Biaxial strain in the (0001) plane needed for a chosen minimum direct gap in CuScO2 (P6_3/mmc)

This search finds the biaxial strain in the (0001) plane for which the minimum direct gap of CuScO2 (P6_3/mmc) equals 2.299 eV within 0.007 eV. Calculations: PBEsol, Quantum ESPRESSO. Calculations exist for -3, -2, -1 and 0 % and for no other settings.

We start at -2 %. The result is 2.220 eV. Below target. With only one run the direction is unclear, so we test 0 %, which gives 2.301 eV. The result meets the tolerance. We stop here.